The aim is to find the pressure that brings the mean nearest-neighbour distance of AlCo (CsCl type) to 2.431 Å, with a tolerance of 0.003 Å. Runs were done with PW91 in SIESTA 5.4.2. Apart from 0, 5, 10 and 15 GPa, no settings are accessible to the runs.

Starting at 0 GPa, the result is 2.475 Å. The value so far is too high. Since pressure usually brings the atoms closer together, the next run uses 5 GPa, which gives 2.452 Å.

The linear estimate based on the last two points is about 9.6 GPa. Since 10 GPa is the nearest setting that can be used, it was run next and yields 2.433 Å. The target of 2.431 Å is thus met within tolerance, and the search stops here.

The table below lists every run mentioned above, in the sequence in which the runs were made.

| pressure (GPa) | mean nearest-neighbour distance (Å) |
|---|---|
| 0 | 2.475 |
| 5 | 2.452 |
| 10 | 2.433 |